# Ag (fcc): finding the share of Ag replaced by Al that gives a chosen lattice parameter a

For Ag (fcc), the lattice parameter a depends on the share of Ag replaced by Al. Runs with optB88-vdW in CP2K are used to find where it equals 4.0615 Å, within 0.0050 Å. Only the settings 0, 25, 50, 75 and 100 % can be computed.

Starting at 50 %, we obtain 4.1133 Å. This is too high. One run does not show which way to go, so a second run follows at 75 %. It gives 4.1040 Å. The last step went the right way but not far enough. The next run, further on at 100 %, gives 4.0609 Å. This meets the target of 4.0615 Å within the tolerance. The search stops after three runs. The exact target of 4.0615 Å would lie at roughly 99.7 %, by interpolation between the runs.